Biaxial strain in the (0001) plane needed for a given volume per atom in TiPbCl6 (R3)

At what biaxial strain in the (0001) plane does the volume per atom of TiPbCl6 (R3) come to 27.866 Å³, within a tolerance of 0.060 Å³? Calculations with rev-vdW-DF2 in Quantum ESPRESSO are used to find out. Calculations for this entry are available only at 0, +1, +2 and +3 %.

The search begins at 0 %, where the result is 27.495 Å³. The value so far is too low, and since stretching a crystal usually gives it more volume, the next setting to try is +2 %, which gives 28.283 Å³. A straight line through the last two runs reaches the target at about +0.9 %. The nearest available setting is +1 %, which gives 27.884 Å³. The value is close enough to the target of 27.866 Å³, which ends the search after three runs.